**Adjustment of biaxial strain in the (0001) plane to reach a set mean nearest-neighbour distance for MgZn3Cd2O6 (P3m1)**

Calculations with LDA in VASP were used to find at which biaxial strain in the (0001) plane the mean nearest-neighbour distance of MgZn3Cd2O6 (P3m1) came to 1.979 Å, within 0.001 Å. At no setting other than -1, 0, +1 and +2 % was a run possible.

The search began at 0 %, where the calculation gave 1.975 Å. +1 % was tried next and gave 1.979 Å. It had been chosen because the value was too low and because stretching a crystal usually moves its atoms apart. This lay within the tolerance, and no further settings were tried.